MgZn2O3 (P3m1): finding the biaxial strain in the (0001) plane that gives a chosen density

Which biaxial strain in the (0001) plane brings the density of MgZn2O3 (P3m1) to 4.590 g/cm³, within 0.005 g/cm³? Calculations with PET-OMat-S, carried out in UPET 0.3.1, settle this. The settings open to calculation are -0.75, 0, +0.75 and +1.5 %.

We begin at +1.5 %. The result is 4.485 g/cm³. The current value is too low. Since stretching a crystal usually lowers its density, the setting should move accordingly. The next run uses +0.75 %. Its value is 4.516 g/cm³. A linear estimate from the last two runs puts the target near -1.04 %. We run at -0.75 %, the closest available setting, and obtain 4.587 g/cm³. This value is close enough to the target of 4.590 g/cm³. No further run is needed.

The following table gathers the runs just described. Their order is the order of execution.

| strain (%) | density (g/cm³) |
|---|---|
| 1.5 | 4.485 |
| 0.75 | 4.516 |
| -0.75 | 4.587 |